We ask at which strain along [100] under uniaxial stress the density of GaInN2 (Cm) reaches 6.360 g/cm³, within 0.005 g/cm³, and answer this with PET-OMat-S calculations in UPET. It should be kept in mind that the calculations were restricted to -1.6, -0.8, 0, +0.8 and +1.6 %.

At 0 %, the initial run returns 6.381 g/cm³. The current value is too high, and the physics offers a clear guide here: stretching a crystal usually lowers its density. Following this, the search turns to +1.6 %, where the value is 6.333 g/cm³. From a linear estimate based on the last two runs, the target should lie near +0.70 %. A run at the nearest available setting, +0.8 %, gives 6.357 g/cm³. This meets the target of 6.360 g/cm³ within the tolerance, which concludes the search after three runs.